This section shows how to search a set of 9 crystals of space group R-3m for a volume per atom of 33.1 Å³, within 0.9 Å³. The volume per atom of each candidate is calculated in turn with r2SCAN in the unnamed plane-wave code.

For every candidate the mean atomic mass is already known, as listed in the following table.

```
candidate	mean atomic mass (u)
Be3C2	10.2
Ca2SeO	43.8
Bi	209.0
Ba2SeO	92.4
Mn	54.9
Ti8C5	34.1
ZnSnN2	53.0
Sr2SeO	67.6
BiTe	168.3
```

Among crystals of space group R-3m, a higher mean atomic mass has mostly gone together with a larger volume per atom in earlier results. This helps us decide which candidate to try next.

1. We begin with Ca2SeO. Its volume per atom comes out as 19.4 Å³.
2. This is too low, so we next choose a crystal with a higher mean atomic mass: Ba2SeO, whose mean atomic mass is 92.4 u. It gives 28.0 Å³.
3. Since the value is too low, the next candidate should have a higher mean atomic mass. We take BiTe (168.3 u) and find 33.3 Å³.

This is the crystal we were looking for, and the search ends here after three runs.